## Searching over the share of Bi replaced by Sb for a wanted volume per atom of Sn2Bi2O7 (Fd-3m)

Our goal is a volume per atom of 13.805 Å³ for Sn2Bi2O7 (Fd-3m), within 0.020 Å³, and the setting we can change is the share of Bi replaced by Sb. We find it by running PBE calculations in Quantum ESPRESSO. We cannot choose any setting we like here. The only ones we can run are 0, 25, 50, 75 and 100 %.

The first run, at 25 %, gives 14.027 Å³. So far the value is too high. To learn which way to move, we need a second point, and we take it at 0 %. The result is 14.139 Å³. A linear estimate from the last two runs puts the target at about 75 %. The nearest setting we can use is 75 %, which gives 13.811 Å³. That result lies within the tolerance, and we can stop here. The search took three runs.